The question addressed here is at which strain along [110] under uniaxial stress the mean nearest-neighbour distance of TaNb2Ru9 (P4/mmm) equals 2.730 Å to within 0.004 Å. Calculations with PET-MAD-S 1.6 in UPET are used to answer it. The available runs are restricted to the settings -2.4, -1.6, -0.8 and 0 %.

The first run, at -1.6 %, gives 2.696 Å. The last value was too low. Because stretching a crystal usually moves its atoms apart, the search continued at 0 %, where the value is 2.737 Å.

Since the results at -1.6 % and 0 % bracket the target, -0.8 %, which lies between them, is chosen next. It yields 2.718 Å. No available setting reproduces the target of 2.730 Å within the tolerance. It lies between the results for the neighbouring settings -0.8 % and 0 %, of which 0 % is closer, with 2.737 Å. Linear interpolation between the two gives about -0.29 %.